### Finding the biaxial strain in the (100) plane that gives TiO2 (I4_1/amd) a chosen density

For TiO2 (I4_1/amd), the aim is a density of 4.06 g/cm³, within 0.01 g/cm³. The biaxial strain in the (100) plane is varied, and each setting is calculated with PBEsol in the unnamed plane-wave code. No settings other than -3, -2, -1 and 0 % can be run.

The first setting tried is 0 %. It gives 3.91 g/cm³. The value so far is too low. It is known that stretching a crystal usually lowers its density. The next run therefore uses -1 %, which gives 3.95 g/cm³. A linear estimate based on the two most recent runs gives about -3.7 %. The nearest setting available is -3 %, and the result there is 4.05 g/cm³. This lies within the tolerance of the target, and the search ends.